For CdS (zinc blende), which thickness of a film with (110) faces gives a band gap of 1.79 eV, within 0.02 eV? Each run is a WC calculation in GPAW. The crystal structures were relaxed beforehand with a different method, PBEsol. Only the following settings are available: 6.2, 10.3, 14.4 and 18.6 Å.

First run: 18.6 Å, giving 1.32 eV.

A value that is too low at an end setting leaves one direction open. The search takes that direction. 10.3 Å gives 1.57 eV.

The value moved toward the target but did not reach it. A run further on, at 6.2 Å, gives 1.80 eV.

At 6.2 Å the value is 1.80 eV. The target is met after three runs.